**Tuning the in-plane stress of Nb2O5 (C2/m) by biaxial strain in the (010) plane**

This search looks for the biaxial strain in the (010) plane at which the in-plane stress of Nb2O5 (C2/m) hits 2.913 GPa to within 0.600 GPa, using HSE06 as implemented in VASP. Runs are possible only at -2, -1, +1 and +2 %.

At −1 % the result is −3.026 GPa. The value so far is too low. Since more stretching needs more tensile stress, the next setting to try is +1 %, which gives 2.577 GPa. This is close enough to the target of 2.913 GPa, and the search stops after two runs.